# Finding the strain along [010] under uniaxial stress that gives ZnP2O6 (Cc) a target transverse strain

The task is to find the strain along [010] under uniaxial stress that gives ZnP2O6 (Cc) a transverse strain of 0.11 %, to within 0.02 %. The runs use PET-OMat-S in UPET. Calculations are available only at the following settings: -1, -0.5, +0.5 and +1 %.

A first calculation at +0.5 % yields −0.11 %. So far the result is too low. It is known that a crystal that is stretched in one direction usually shrinks across it. The search therefore continues with −0.5 % and obtains 0.10 %. Here the result meets the tolerance, and the search ends.